### Setting the band gap of RbK2Mn2F7 (I4/mmm) by variation of biaxial strain in the (001) plane

Calculations with PBE0, performed in the unnamed plane-wave code, were used to establish at which biaxial strain in the (001) plane the band gap of RbK2Mn2F7 (I4/mmm) came to 4.90 eV within a tolerance of 0.01 eV. Before these calculations, the structures were relaxed with PBE. The calculations were restricted to 0, +0.5, +1 and +1.5 %, and no other settings were available.

A first calculation was carried out at 0 % and gave 4.85 eV. Since the first run already lay at an end of the range and fell below the target, the remaining choices lay on a single side. The search moved to +1 %, where the result was 4.94 eV.

Drawing a straight line through the two most recent results gave an estimate of about +0.56 %. At +0.5 %, the nearest setting available, the value was 4.90 eV. As this was within the tolerance, the search stopped at that point.